**Screening of crystals that contain aluminium for a chosen minimum direct gap**

Among 13 crystals that contain aluminium, we search for one with a minimum direct gap of 2.4 eV within 0.2 eV. Candidates are computed one by one using LDA in GPAW 26.7.0. Prior to these calculations, the geometries were relaxed using PBEsol.

The table below lists the known mean atomic mass of every candidate.

\begin{tabular}{lr}
\hline
candidate & mean atomic mass (u) \\
\hline
Al3BiAs2 (Imm2) & 73.3 \\
BaZrAl2O6 (P4/mmm) & 37.9 \\
Al6MoO12 (R-3) & 23.7 \\
CaLiAlF6 (P312) & 20.9 \\
Al2GaInSbAs3 (P2\_1) & 73.1 \\
Al2GaIn2As5 (C2) & 72.8 \\
Al5GaAs6 (P3m1) & 54.5 \\
YScAl2O6 (Imm2) & 28.4 \\
AlGa5N6 (Pm) & 38.3 \\
BaZrAl2O6 (R32) & 37.9 \\
GaAlAs2 (P-4m2) & 61.6 \\
AlGa2As3 (Cm) & 65.2 \\
Al2O3 (R-3c) & 20.4 \\
\hline
\end{tabular}

Among crystals that contain aluminium, a higher mean atomic mass has mostly gone with a smaller minimum direct gap in earlier results. The choice of candidates follows this trend.

Starting with Al2GaIn2As5 yields 0.6 eV. Next is Al5GaAs6, whose mean atomic mass of 54.5 u is lower. Its result is 1.1 eV. Since the value is too low, AlGa5N6 is tried next, having a lower mean atomic mass of 38.3 u. It yields 2.2 eV. With this, the crystal sought is found after three runs.